## Reaching a target volume per atom in Si2GeN4 (Pm) by varying the pressure

The aim is to find the pressure at which the volume per atom of Si2GeN4 (Pm) reaches 11.00 Å³, within 0.04 Å³. Calculations with SevenNet-0 in SevenNet are used to answer this. Runs can be performed at 0, 5, 10 and 20 GPa, and at no settings in between.

The search begins at 10 GPa, with a result of 10.77 Å³. At this point the result is too low. It is known that pressure lowers the volume per atom. This points the search toward 0 GPa, where the value is 11.25 Å³.

From the last two runs, a linear estimate puts the target at about 5.2 GPa. The closest setting available is 5 GPa, and there the result is 11.00 Å³. The result lies within the tolerance, and the search is complete after three runs.